This part of the data set records a search for the pressure that brings the lattice parameter c of Cu3Au4PdSn4 (C2/m) to 5.656 Å, to within 0.005 Å, using calculations with LDA in the unnamed code. Because runs are possible only at 0, 1.5, 3 and 6 GPa, any setting outside this list lies beyond what the data set can address.

At 0 GPa, the starting point, the calculation yields 5.715 Å. The result up to here was too high. Given that pressure usually shortens the lattice parameters, the appropriate next setting was 3 GPa, and it gave 5.658 Å. That result lies close enough to the target of 5.656 Å, and no further runs were needed.